Minimum optical phonon frequency of WSi2 (I4/mmm) and the shear strain between [110] and [001] required for a given value

The task is to find the shear strain between [110] and [001] at which WSi2 (I4/mmm) has a minimum optical phonon frequency of 258.4 cm⁻¹, to within 0.4 cm⁻¹. The answer is sought through PBEsol calculations in the unnamed plane-wave code. The settings open to calculation are restricted to 0, +1.5, +3 and +4.5 %.

The first calculation, at 0 %, yields 262.2 cm⁻¹.

At the extreme setting used first, the value was too high. This leaves only the settings on one side to be tried. The run at +3 % gives 258.3 cm⁻¹.

The result meets the target within the tolerance, and the search stops here, after two runs.